# Selecting from cadmium vacancies by defect formation energy

The search covers 12 cadmium vacancies and looks for a defect formation energy of 3.12 eV, allowing 0.20 eV. Candidates are calculated singly with SevenNet-0+D3(BJ), using SevenNet. Each candidate's outward shift of the neighbours has been calculated before, and the table below summarizes these results.

| candidate | crystal structure | defect | mean outward shift of neighbours (Å) |
|---|---|---|---|
| CdPtF6 | R-3 | Cd vacancy, cell of 31 atoms | 0.024 |
| ZnCdTe2 | P-4m2 | Cd vacancy, cell of 31 atoms | −0.380 |
| MgZn2CdS4 | P3m1 | Cd vacancy, +1.5% biaxial strain in the (0001) plane, cell of 31 atoms | −0.255 |
| CdAl2O4 | spinel | Cd vacancy, cell of 27 atoms | −0.022 |
| KCdSb | P4/nmm | Cd vacancy, cell of 23 atoms | 0.004 |
| ZnCdSe2 | Pmc2_1 | Cd vacancy, cell of 31 atoms | −0.296 |
| CdSe | wurtzite | Cd vacancy, cell of 35 atoms | −0.341 |
| Al2CdS4 | I-4 | Cd vacancy, cell of 34 atoms | −0.215 |
| CaCdSi2O6 | C2/c | Cd vacancy, cell of 39 atoms | 0.078 |
| Cd2SnO4 | Pbam | Cd vacancy, cell of 27 atoms | 0.145 |
| ZnCdSn2O6 | R3 | Cd vacancy, cell of 39 atoms | 0.033 |
| CdF2 | fluorite | Cd vacancy, cell of 23 atoms | 0.193 |

In earlier results for cadmium vacancies, crystals whose outward shift of the neighbours is larger mostly have a defect formation energy that is higher, which serves as a guide for the selection.

The first candidate is the Cd vacancy in CdPtF6, whose defect formation energy comes out as 5.75 eV. Since the result lies above the target, a crystal with a smaller outward shift of the neighbours is taken next: the Cd vacancy in MgZn2CdS4, at −0.255 Å, which gives 3.13 eV. With this value the crystal meets the requirement, and no further candidates need to be calculated.